My aim was to find a crystal among 8 crystals that contain indium with a minimum direct gap of 2.80 eV, allowing a deviation of 0.08 eV. Each candidate was calculated separately with r2SCAN0 in the unnamed plane-wave code. All structures were taken from an earlier relaxation with PBE.

The candidates and their known mean atomic mass are given in the following table.

| candidate | mean atomic mass (u) |
|---|---|
| GaInSbP (R3m) | 84.3 |
| AlInSbP (R3m) | 73.6 |
| In4SbAsP2 (R3m) | 89.7 |
| InTlP2 (R3m) | 95.3 |
| Sc7InN8 (C2/m) | 33.8 |
| InBSbP (R3m) | 69.6 |
| InN (wurtzite) | 64.4 |
| GaInSb2 (P-4m2) | 107.0 |

Since earlier results for crystals that contain indium show that a higher mean atomic mass mostly means a smaller minimum direct gap, I used the mean atomic mass to decide where to look next.

For GaInSbP, the first candidate, I got a minimum direct gap of 1.26 eV.

Because the result was too low, I looked for a lower mean atomic mass and chose Sc7InN8 at 33.8 u. I got 3.09 eV.

Because the result was too high, I looked for a higher mean atomic mass and chose InN at 64.4 u. I got 1.39 eV.

In the end, the search gave no crystal in the range I needed. My results and the search rule placed the wanted mean atomic mass between 33.8 u and 64.4 u, and none of the candidates still open to me has a value there. The nearest result I obtained belongs to Sc7InN8, with 3.09 eV.